Find the biaxial strain in the (001) plane for which the density of ZnSiN2 (P2_1/c) equals 4.61 g/cm³, within 0.01 g/cm³. The calculations use PBE and run in GPAW 26.7.0. Only the following settings can be computed: -1.5, -1, -0.5 and 0 %.

First, a run at 0 %. This gives 4.51 g/cm³. We have a value that is too low. It is known that stretching a crystal usually lowers its density. This points to −1 % as the next setting. That run gives 4.57 g/cm³. A straight line through the last two runs reaches the target at about −1.67 %. The nearest setting available is −1.5 %. It gives 4.61 g/cm³. This value is close enough to the target of 4.61 g/cm³. The search stops here.